Which of 13 crystals of space group Amm2 that contain oxygen has a density of 6.03 g/cm³, within 0.10 g/cm³? The density is calculated with MACE-MPA-0 in MACE 0.3.16, one candidate at a time. Each candidate comes with a known mean atomic mass:

| candidate | mean atomic mass (u) |
|---|---|
| NaLuTi2O6 | 39.0 |
| Zr2TiPb3O9 | 66.4 |
| Hf3SnO8 | 65.2 |
| Sr2ZrHfO6 | 54.1 |
| RbLuTi2O6 | 45.2 |
| Cu4Hg2GeSnO8 | 60.9 |
| NbPb2SbO6 | 72.5 |
| ZrTiGe2O6 | 38.0 |
| KLuTi2O6 | 40.6 |
| Cd2Ag2AsPO8 | 48.2 |
| MoSnO5 | 42.1 |
| Mg2ZnCuO4 | 30.2 |
| MgCu3O4 | 34.9 |

Within crystals of space group Amm2 that contain oxygen, mean atomic mass and density mostly rise together in earlier results, with a higher mean atomic mass giving a higher density. This guides which candidate comes next.

1. First up is KLuTi2O6, with a result of 5.55 g/cm³.
2. Too low, so the search moves to a higher mean atomic mass. RbLuTi2O6, at 45.2 u, gives 6.03 g/cm³.

This crystal is the one that was looked for, so the search ends here.